Among 8 crystals with the rock-salt structure that contain tellurium, the search is for one with a volume per atom of 33.7 Å³ within 0.3 Å³, using revPBE calculations in VASP, one candidate at a time.

Known in advance, the mean atomic mass of the candidates is shown below.

| candidate | mean atomic mass (u) |
|---|---|
| LaTe | 133.25 |
| PbTe | 167.40 |
| InTe | 121.21 |
| HgTe | 164.09 |
| BiTe | 168.29 |
| TiTe | 87.73 |
| BaTe | 132.47 |
| SnTe | 123.16 |

Guiding the choice is a trend seen in earlier results for crystals with the rock-salt structure that contain tellurium, where a higher mean atomic mass mostly goes with a larger volume per atom.

First in line is BaTe, whose volume per atom is 46.0 Å³. Since the result is above the target, the next candidate has a lower mean atomic mass. The choice is TiTe (87.73 u), which gives 23.0 Å³. Since the result is below the target, the next candidate has a higher mean atomic mass. The choice is SnTe (123.16 u), which gives 33.7 Å³. With this result, the crystal sought has been found.